### Thickness of a film with (100) faces needed for a given ionisation energy in SrClF (P4/nmm)

Question: at which thickness of a film with (100) faces does the ionisation energy of SrClF (P4/nmm) reach 6.90 eV, within 0.02 eV? Calculations with r2SCAN+D3(BJ)-ATM+SOC in the unnamed plane-wave code answer it. The crystal structures were relaxed beforehand with PBE. Runs are possible only at the following settings: 4.2, 6.2, 8.3 and 10.4 Å.

At 6.2 Å the first run gives 7.31 eV. Since the value is too high and the direction is not yet known, the next run is at 10.4 Å. It gives 6.89 eV. The result is close enough to 6.90 eV, and the search is complete after two runs.